# Which share of N replaced by C brings Hf3Nb5N8 (Amm2) to the wanted mean nearest-neighbour distance?

We calculate the mean nearest-neighbour distance of Hf3Nb5N8 (Amm2) with r2SCAN in VASP 6.6.1 at several values of the share of N replaced by C, and stop when it reaches 2.18 Å within 0.01 Å. At present the workflow accepts just the settings 0, 25, 62.5, 87.5 and 100 %.

At 87.5 %, the first calculation yields 2.24 Å. We are above the target, but one result cannot show the direction. A second run at 62.5 % gives 2.22 Å. Still short of the target, we push further to 25 %, which gives 2.20 Å. The change goes the right way but does not reach the target yet. A run further on, at 0 %, gives 2.18 Å. This falls within the tolerance, which completes the search in four runs.